A maximum zone-centre phonon frequency without LO shift of 203.17 cm⁻¹, within 20.00 cm⁻¹, is sought among 12 crystals that contain barium, calculating the candidates one by one with PET-MAD-S 1.6 in UPET.

For all candidates, the mean atomic mass is known in advance:

```
candidate   structure  mean atomic mass (u)
Ba3PdO4        I4/mmm                  72.8
BaLaCd4         F-43m                 121.0
BaCaAg2Si2       Pmm2                  74.9
BaPbCl2F2        R-3m                  75.6
BaSrBi         I4/mmm                 144.6
Ba2Ag2SeC       P-6m2                  96.9
BaCu2AsP         I4mm                  74.1
BaAl4Si3       P4/mmm                  41.2
BaCdCl2F2        R-3m                  59.8
BaTiF6           P2/m                  37.4
Ba2LaTaO6        C2/m                  69.1
BaCd2AsP         P4mm                  93.6
```

For crystals that contain barium, earlier results show that a higher mean atomic mass mostly goes with a lower maximum zone-centre phonon frequency without LO shift, and this guides the choice.

The search starts with Ba3PdO4, which gives 617.34 cm⁻¹. Since the result is too high, BaLaCd4 is taken next, with its higher mean atomic mass of 121.0 u. It gives 140.97 cm⁻¹. Since the result is too low, Ba2Ag2SeC is taken next, with its lower mean atomic mass of 96.9 u. It gives 198.78 cm⁻¹. This crystal is therefore the one sought, found after three runs.